**Biaxial strain in the (001) plane as a control on the volume per atom of Ba2TiSnO6 (Fm-3m)**

For Ba2TiSnO6 (Fm-3m), the question is which biaxial strain in the (001) plane yields a volume per atom of 13.47 Å³ within 0.04 Å³. Calculations with PBEsol, carried out in VASP, provide the answer. It should be kept in mind that the calculations were restricted to -2.4, -1.2, 0, +1.2 and +2.4 %.

At 0 %, the initial run returns 13.26 Å³.

The current value is too low, and the physics offers a clear guide here: stretching a crystal usually gives it more volume. Following this, the search turns to +2.4 %, where the value is 13.69 Å³.

From a linear estimate based on the last two runs, the target should lie near +1.2 %. A run at the nearest available setting, +1.2 %, gives 13.47 Å³.

The value falls within the tolerance, and the search stops here, having used three runs.